On the pressure required for a given maximum zone-centre phonon frequency without LO shift of AlGaO3 (R32)

The aim is to find the pressure at which the maximum zone-centre phonon frequency without LO shift of AlGaO3 (R32) equals 704.5 cm⁻¹, within a tolerance of 2.0 cm⁻¹. The calculations use PET-OMAD-S in UPET 0.3.1. The set of settings at which calculations were possible is limited to 0, 2.5, 5 and 7.5 GPa.

The first calculation, at 0 GPa, gives 693.5 cm⁻¹. A value that is too low at an extreme setting leaves only one direction open. Accordingly, 5 GPa was examined next, and it gave 716.0 cm⁻¹. A linear estimate from the last two runs places the target near 2.4 GPa. The closest setting that can be used is 2.5 GPa, and there the value is 704.9 cm⁻¹. With this result inside the tolerance, the search is complete after three runs.

The following table gathers the runs described in this section, listed in the order in which they were performed.

| pressure (GPa) | max. phonon at Γ, no LO shift (cm⁻¹) |
|---|---|
| 0 | 693.5 |
| 5 | 716.0 |
| 2.5 | 704.9 |